## Tuning the band gap of BeBr2 (Ibam) by share of Br replaced by I

At which share of Br replaced by I does BeBr2 (Ibam) have a band gap of 5.75 eV, within 0.10 eV? We answer this question with r2SCAN+D3(BJ) calculations in the unnamed plane-wave code. Our runs are limited to the settings 0, 25, 50, 75 and 100 %.

At 75 %, our first run yields 4.59 eV. The value lies below the target. Since a single run does not tell us the direction, we try 50 % next and obtain 4.97 eV. The direction is right but the step is too small. At 0 %, further along, the result is 5.95 eV. With the target enclosed by the runs at 0 % and 50 %, we move to 25 % between them and find 5.42 eV. The search ends here without a setting that works. Between 0 % and 25 % the result crosses 5.75 eV, but both values fall outside the tolerance. Of the two, 0 % comes closest with 5.95 eV. A straight line between them hits the target at roughly 9 %.

The following table summarises each run of this search in the order it takes place.

```
share replaced (%)  band gap (eV)
75                           4.59
50                           4.97
0                            5.95
25                           5.42
```